This section describes a search for the thickness of a film with (100) faces that brings the ionisation energy of HfO2 (Pca2_1) to 7.251 eV, with a tolerance of 0.001 eV. All runs use LDA in SIESTA. The geometries are those obtained from an earlier relaxation with PBE. Calculations can be performed only at 5.3, 7.9, 10.6 and 13.2 Å.

The first run is made at 7.9 Å and gives 7.280 eV. As the value exceeds the target and the direction of change is not yet known, a further run at 5.3 Å is carried out. It yields 7.464 eV. To reverse the last change, which led away from the target, the next run is placed at 13.2 Å. The result is 7.248 eV. The runs at 7.9 Å and 13.2 Å lie on either side of the target, so an intermediate setting of 10.6 Å is used. This gives 7.251 eV. This is within the tolerance around the target of 7.251 eV, and the search is ended after four runs.